Target lattice parameter b of LiTa2AgS6 (Cmmm): search over pressure

Sought: the pressure at which LiTa2AgS6 (Cmmm) has a lattice parameter b of 9.082 Å, within 0.010 Å. Calculated with PET-OMAD-S in UPET. The available settings are limited to 0, 1.5, 3, 4.5 and 6 GPa.

The search starts at 0 GPa, with a result of 9.152 Å.
So far the result is too high, and because pressure usually shortens the lattice parameters, the search moves to 1.5 GPa: 9.085 Å.
This meets the target within the tolerance. The search ends after two runs.